The question is which of 13 crystals of two elements has a density of 1.9 g/cm³, to within 0.3 g/cm³. To answer it, we calculate the density candidate by candidate, using r2SCAN in VASP.

The mean atomic mass is already known for every candidate. Here it is:

| candidate | structure | mean atomic mass (u) |
|---|---|---|
| Si5Ge | P3m1 | 35.51 |
| K3Ba | Fm-3m | 63.66 |
| TiO | NiAs type | 31.93 |
| NbRu | P4/mmm | 96.99 |
| Zr2O | rutile | 66.15 |
| Al3Cu | P4/mmm | 36.12 |
| HfO2 | rutile | 70.16 |
| TlB | zinc blende | 107.59 |
| Cu2O | Pn-3m | 47.70 |
| NaCl | P6_3/mmc | 29.22 |
| LiMg | P4/mmm | 15.62 |
| CoSn | P6/mmm | 88.82 |
| PtS | P4_2/mmc | 113.57 |

Here is a helpful pattern from earlier results: among crystals of two elements, the mean atomic mass and the density mostly rise together. So we let the mean atomic mass guide our choice.

We start with Si5Ge. Its density comes out as 2.9 g/cm³. We are above the target, which points to a lower mean atomic mass. The next candidate is NaCl, with a mean atomic mass of 29.22 u, and it gives 1.8 g/cm³. We have found our crystal, so the search is finished.